We look for a crystal with a Young's modulus of 94.85 GPa, give or take 4.00 GPa, among 13 crystals that contain nickel. Each candidate is calculated in turn with SevenNet-0 in SevenNet 0.13.0.

The candidates and their volume per atom, as known from earlier calculations, are these:

| candidate | volume per atom (Å³) |
|---|---|
| HfNiSi2 (Pmn2_1) | 14.1 |
| Mn3Ni2PtSb3 (P3m1) | 18.3 |
| FeNi2Cu (P2/m) | 11.2 |
| InNiCuAg (Pmmm) | 15.3 |
| YFeNi3Pt (P-6m2) | 14.9 |
| Fe2Ni2PdPt3 (Cmmm) | 13.5 |
| Co3NiCu2 (C2/m) | 11.3 |
| Zr3Ni2PdSi3 (P3m1) | 17.8 |
| Co2NiRh3 (R32) | 12.7 |
| FeCoNi (Imm2) | 11.1 |
| InNiAu2 (I-4m2) | 17.1 |
| Mn2NiCuBiSb (P-4m2) | 19.0 |
| Ni3RuSi4 (R3) | 11.9 |

In crystals that contain nickel, as earlier results show, the Young's modulus mostly decreases as the volume per atom becomes larger. This served as our guide in the search.

1. The first candidate is Zr3Ni2PdSi3, and its Young's modulus comes out as 58.73 GPa.
2. The last result falls short, so we go to InNiCuAg, where the volume per atom is smaller (15.3 Å³). The calculation gives 74.54 GPa.
3. A straight-line estimate through the latest two results gives a volume per atom of about 12.1 Å³. Of the candidates not yet calculated, Ni3RuSi4 lies nearest, at 11.9 Å³, and yields 96.40 GPa.

This crystal therefore meets the requirement, which completes the search after three runs.